Matching a desired mean nearest-neighbour distance within a set of crystals that contain tungsten

We wish to identify which of 8 crystals that contain tungsten comes within 0.0200 Å of a mean nearest-neighbour distance of 2.3906 Å. Each candidate is calculated separately in UPET with PET-OMat-S. Before we begin, we collect the known values of mean atomic mass for all candidates in a table.

<table>
<tr><th>candidate</th><th>structure</th><th>mean atomic mass (u)</th></tr>
<tr><td>Nb3W4Mo</td><td>Cmm2</td><td>138.75</td></tr>
<tr><td>Al5W2N7</td><td>P-6m2</td><td>42.90</td></tr>
<tr><td>ZrWN2</td><td>P6_3/mmc</td><td>75.77</td></tr>
<tr><td>Ta2W3</td><td>R-3m</td><td>182.68</td></tr>
<tr><td>PdWSi</td><td>I4mm</td><td>106.12</td></tr>
<tr><td>HfCo2WSi2</td><td>Pmc2_1</td><td>89.39</td></tr>
<tr><td>Ta2W3</td><td>Fmmm</td><td>182.68</td></tr>
<tr><td>W6Mo</td><td>Fmmm</td><td>171.28</td></tr>
</table>

For crystals that contain tungsten, earlier results suggest a simple rule: where the mean atomic mass is higher, the mean nearest-neighbour distance is mostly larger as well. We let this rule guide the search.

For the first run we choose Ta2W3 (R-3m), and obtain 2.7661 Å.

The result exceeds the target. Following the rule of thumb, we move to a lower mean atomic mass and calculate PdWSi, whose mean atomic mass is 106.12 u. The result is 2.5618 Å.

Because this is too high, the next run is for ZrWN2, a crystal with a lower mean atomic mass (75.77 u). It yields 2.2366 Å.

The last two results define a straight line, which reaches the target at a mean atomic mass of approximately 90.14 u. The remaining candidate nearest to this is HfCo2WSi2, with 89.39 u, and it gives 2.3911 Å.

With this result we have found the crystal we were looking for, and no further candidates need to be examined.